At which biaxial strain in its plane does the mean nearest-neighbour distance of ZrTiPtS6 (single layer) reach 2.4373 Å, within 0.0006 Å? Calculations with r2SCAN in GPAW 26.7.0 answer this. For this question the available settings are 0, +0.75, +1.5 and +3 %. No other values can be computed.

The first run, at 0 %, gives 2.4350 Å. Here the value is too low, and stretching a crystal usually moves its atoms apart. This points to +1.5 % as the next setting, which yields 2.4404 Å.

Following a straight line through the last two runs, the target lies near +0.64 %. The next run uses +0.75 %, the nearest setting, and gives 2.4377 Å. Since this falls within the tolerance, the search is complete after three runs.

For reference, all of these runs are collected in the following table in the order they were carried out.

| strain (%) | mean nearest-neighbour distance (Å) |
|---|---|
| 0 | 2.4350 |
| 1.5 | 2.4404 |
| 0.75 | 2.4377 |